Take TaNb3As2P2 (Cm). We change its biaxial strain in the (001) plane until the volume per atom is 16.67 Å³, within 0.04 Å³. The calculations are PBEsol, done in GPAW. Nothing between the listed points is computed. The available settings are -2, -1, 0, +1 and +2 %.

First try: 0 %. That gives 16.32 Å³.

The value came out too low. What we know is that stretching a crystal usually gives it more volume. So +2 % is the sensible next step. It gives 16.69 Å³.

That result falls inside the tolerance. The search ends here, with two runs in total.

Interpolating between the runs, exactly 16.67 Å³ would come at about +1.89 %.